The aim was to identify the biaxial strain in the (0001) plane at which SiGe3Sn4 (P3m1) has a mean nearest-neighbour distance of 2.606 Å, within 0.002 Å. To this end, PBEsol calculations were carried out with Quantum ESPRESSO. The search is limited to the values -1.5, 0, +1.5 and +3 %, at which calculations can be performed.

A first run at 0 % gave 2.626 Å.

The value obtained so far was too high. Since stretching a crystal usually moves its atoms apart, the search moved to −1.5 %, which gave 2.607 Å.

The search was completed after two runs, the setting −1.5 % giving 2.607 Å, which satisfies the target.